**Finding a target density among crystals that contain cobalt**

Which of 11 crystals that contain cobalt has a density of 13.476 g/cm³, within 0.100 g/cm³? The density is calculated with PBEsol in SIESTA, one candidate at a time. The mean atomic mass of each candidate is already known. The table lists it.

| candidate | mean atomic mass (u) |
|---|---|
| CoPdSe2 (R-3m) | 80.82 |
| Mn5Co4Pt (P4/mmm) | 70.55 |
| CoPtMo2 (I4/mmm) | 111.48 |
| CoNiSi2 (Pmn2_1) | 43.45 |
| CoSi (CsCl type) | 43.51 |
| Co3Ni2 (C2/m) | 58.84 |
| MnFe2Co (Cmmm) | 56.39 |
| CoN (zinc blende) | 36.47 |
| Co2NiCu (Cm) | 60.03 |
| CoPdO2 (R-3m) | 49.34 |
| Co2NiSiGe (P3m1) | 55.45 |

In earlier results for crystals that contain cobalt, the mean atomic mass and the density mostly rise together. A higher mean atomic mass thus points to a higher density. This guides the choice.

CoPdO2 is calculated first. It gives 8.112 g/cm³.

This lies below the target. We therefore try CoPtMo2, whose mean atomic mass is higher, at 111.48 u. Its result is 13.441 g/cm³.

This is the crystal that was looked for. The search took two runs.